For Y4ZrHfO10 (Amm2), the share of Y replaced by Sc is varied until the effective hole mass is within 0.010 mₑ of 1.759 mₑ. All runs use r2SCAN in VASP. Calculations are available only at 25, 50, 75 and 100 %.

At 25 %, the first calculation yields 1.811 mₑ.

75 % is run second. The first run used an extreme setting and gave too high a value, which leaves only settings on one side. The value for 75 % is 1.765 mₑ.

This value meets the target within the tolerance, and the search is finished after two runs.